# Adjustment of the mean nearest-neighbour distance of MgZnO2 (Pm) through the biaxial strain in the (010) plane

Runs at different values of the biaxial strain in the (010) plane were performed with PBEsol in VASP in order to bring the mean nearest-neighbour distance of MgZnO2 (Pm) to 1.970 Å, within 0.001 Å. Runs are possible at -1, 0, +1 and +2 % only, and no other settings were considered.

Starting at +2 %, the calculation yields 1.982 Å. The last value was found to be too high. This points to the side of +1 %, because stretching a crystal usually moves its atoms apart, and a value of 1.975 Å was obtained with that setting. The straight line through the two latest values crosses the target at roughly +0.3 %. Accordingly, 0 % is chosen as the nearest available setting, and 1.969 Å is obtained. This is within the tolerance of the target, 1.970 Å, and the search was ended after three runs.